Search across 13 films with (10-10) faces. Target surface energy: 0.4 J/m² ± 0.1 J/m². Each candidate is run with PBEsol in GPAW. For each candidate, mean nearest-neighbour distance is already known from earlier calculations:

```
candidate,crystal structure,film,mean nearest-neighbour distance (Å)
Al2Cu(10-10),CdI2 type,7.4 Å,2.467
TaC(10-10),P6_3mc,14.7 Å,2.044
ZrTa2C3(10-10),P-3m1,8.3 Å,2.087
Li3LaBi2(10-10),P-3m1,16.2 Å,2.868
SiGe5C6(10-10),P31m,4.8 Å,1.694
CrPtTe4(10-10),P-3m1,13.7 Å,2.631
InP(10-10),wurtzite,10.8 Å,2.504
Sr(10-10),hcp,10.9 Å,4.125
WN(10-10),NiAs type,7.3 Å,2.113
Zr(10-10),hcp,11.0 Å,3.102
HfNbC2(10-10),R-3m,4.6 Å,2.078
CdPb2SeS2(10-10),P-3m1,14.2 Å,2.729
Ti2NbAl3(10-10),P-3m1,11.7 Å,2.653
```

For films with (10-10) faces, a larger mean nearest-neighbour distance has mostly gone with a lower surface energy in earlier results. That trend steers the selection. Run 1, Ti2NbAl3(10-10): 2.1 J/m². Result too high. Next candidate Zr(10-10), mean nearest-neighbour distance 3.102 Å, larger than before. Result 1.8 J/m². The result is above target, so Sr(10-10), with a larger mean nearest-neighbour distance of 4.125 Å, is next. It gives 0.4 J/m². This crystal is the one the search was looking for.